Using HSE06 in VASP, we calculate the minimum direct gap of 14 crystals of space group R-3m one at a time until one comes to 5.5 eV, within 0.1 eV. We take the structures as relaxed with PBEsol, a separate method from the one behind the tabulated values.

We already have the mean atomic mass for all candidates. These values are listed here.

| candidate | mean atomic mass (u) |
|---|---|
| CaSnS2 | 55.7 |
| K4TaGaCl12 | 46.2 |
| ScZn2Al3O8 | 27.5 |
| ZnPbS2 | 84.2 |
| Ca2NCl | 32.4 |
| NaBiSe2 | 97.5 |
| Cs2O | 93.9 |
| Zr3SiO8 | 35.8 |
| YOF | 41.3 |
| NaLaS2 | 56.5 |
| Ge3Sn3N8 | 49.0 |
| RbLaS2 | 72.1 |
| Cs2LiGaCl6 | 55.5 |
| Ba2CuClO2 | 67.6 |

For crystals of space group R-3m, previous results suggest that the minimum direct gap is mostly smaller where the mean atomic mass is higher. The choice is guided by this.

1. The search begins with Ge3Sn3N8, which gives 2.2 eV.
2. To bring the value up, we pick ScZn2Al3O8, whose mean atomic mass of 27.5 u is lower. This yields 5.5 eV.

So this crystal is the answer, matching 5.5 eV closely enough.